This search seeks the biaxial strain in the (010) plane at which the mean nearest-neighbour distance of NbW2MoSe8 (Pmm2) equals 2.5438 Å within 0.0008 Å, computed with PBE+D3(BJ) in VASP. Calculations are available only at -1.5, -0.75, 0, +0.75 and +1.5 %.

Starting at 0 % gives 2.5399 Å. The value is too low. Since stretching a crystal usually moves its atoms apart, the next setting is +0.75 %, which gives 2.5442 Å. With this result within tolerance, the search for 2.5438 Å ends. Between the runs, interpolation gives about +0.680 % for exactly 2.5438 Å.